Selecting films that contain aluminium by work function

We calculate the work function of 9 films that contain aluminium one after the other with PBE in the unnamed code, until a value lies within 0.03 eV of 4.62 eV. Values of mean nearest-neighbour distance from earlier calculations are available for all candidates and are shown in the following table.

| candidate | crystal structure | film | mean nearest-neighbour distance (Å) |
|---|---|---|---|
| Al3Cu2Au(001) | – | 13 Å, Au at the surface | 2.538 |
| AlRu(110) | CsCl type | 6.4 Å | 2.581 |
| AlIr3Si2(100) | – | 8 Å, Al at the surface | 2.427 |
| AlAg(11-20) | R-3m | 10.4 Å | 2.757 |
| AlRh(110) | CsCl type | 12.7 Å | 2.553 |
| Al4Cu3Ir2(100) | – | 9 Å, Ir at the surface | 2.390 |
| VAl3(100) | I4/mmm | 5.7 Å | 2.663 |
| Al3Ag(010) | P2/c | 11.5 Å | 2.796 |
| LiAl(110) | Fd-3m | 6.7 Å | 2.715 |

Earlier results show a trend for films that contain aluminium. Those whose mean nearest-neighbour distance is larger mostly have a smaller work function, and this guides the selection. The search begins with LiAl(110), which gives 4.06 eV. Too low. Next is Al4Cu3Ir2(100), whose mean nearest-neighbour distance is smaller at 2.390 Å. Result: 4.85 eV. Since the value is above the target, the next candidate has a larger mean nearest-neighbour distance: Al3Cu2Au(001) at 2.538 Å, giving 4.62 eV. This crystal fits the requirement within the tolerance, which completes the search after three runs.